The aim of this search is an electron affinity of 4.15 eV within 0.06 eV among 12 films with (11-20) faces. The electron affinity of each candidate was calculated individually with r2SCAN in VASP. Before these calculations, I relaxed all structures with PBEsol.

For reference, the candidates and their band gap, known from earlier calculations, are:

```
candidate        crystal structure                   film  band gap (eV)
ScGaInN3(11-20)               P3m1                  9.5 Å           0.22
Y2ScAlO6(11-20)                  –  8 Å, O at the surface           4.25
Si2GeSn(11-20)                 R3m        6.1 Å, H-capped           1.66
MoSi3C4(11-20)                P3m1                  4.6 Å           0.21
Mg5SeS4(11-20)                 R3m                  8.1 Å           3.68
GeSe(11-20)                    R3m                 21.5 Å           0.52
GeSb2Se4(11-20)               R-3m                  7.6 Å           0.83
Sn5Te4Se(11-20)               R-3m                  8.8 Å           0.60
Si3Sn(11-20)                   R3m        8.1 Å, H-capped           1.38
Cd2PCl(11-20)                 P3m1                  8.6 Å           1.22
B3PN2(11-20)                  P3m1                  5.5 Å           1.35
NaBiTe2(11-20)                 R3m                 10.5 Å           1.19
```

In earlier results for films with (11-20) faces, the ones whose band gap is larger mostly have an electron affinity that is smaller. This trend, which I apply only within films with (11-20) faces, guided the choice. The first candidate is Sn5Te4Se(11-20), whose electron affinity comes out as 3.95 eV. Because this is too low, I picked ScGaInN3(11-20) next, with a smaller band gap (0.22 eV). The calculation yields 4.35 eV. From a linear estimate based on the last two results, the target corresponds to a band gap near 0.41 eV. The closest remaining candidate is GeSe(11-20), with 0.52 eV. Its result is 4.17 eV. That is within the tolerance of the target, and I stopped the search at this crystal.